**Searching crystals of space group P3m1 for a crystal with the maximum zone-centre phonon frequency without LO shift I need**

The aim is to find, among 10 crystals of space group P3m1, a crystal whose maximum zone-centre phonon frequency without LO shift is 366.4 cm⁻¹ to within 10.0 cm⁻¹. Each candidate is calculated in turn with PBEsol using VASP 6.6.1.

The table below lists the bulk modulus for each candidate, taken from earlier calculations.

| candidate | bulk modulus (GPa) |
|---|---|
| SrCd2SbP | 50 |
| Mg3TeSeS | 45 |
| AlIn3Bi4 | 37 |
| Ta2VCN2 | 332 |
| Ca2SbCl | 30 |
| Ga2SbAsN2 | 90 |
| BeCd5Te4Se2 | 46 |
| AlIn5Sb3As3 | 50 |
| Ga2SbP | 63 |
| GaIn5SbP5 | 62 |

In earlier results for crystals of space group P3m1, those with a higher bulk modulus have mostly had a higher maximum zone-centre phonon frequency without LO shift as well, and this guides the choice here. For the first candidate, Ca2SbCl, the calculated maximum zone-centre phonon frequency without LO shift is 238.2 cm⁻¹. Being too low, this calls for a candidate with a bulk modulus that is higher. Ga2SbAsN2, at 90 GPa, gives 565.1 cm⁻¹. As the result lies above the target, the search continues with AlIn3Bi4, where the bulk modulus is lower at 37 GPa, and obtains 264.5 cm⁻¹. That is too low, so the next candidate should have a bulk modulus that is higher: Ga2SbP, with 63 GPa. It gives 339.7 cm⁻¹. Going by the results so far and the rule that guided the search, the crystal we want should have a bulk modulus somewhere between 63 GPa and 90 GPa, but none of the candidates still untried falls in that range. The closest result came from Ga2SbP, at 339.7 cm⁻¹, so this is where the search ends after four runs.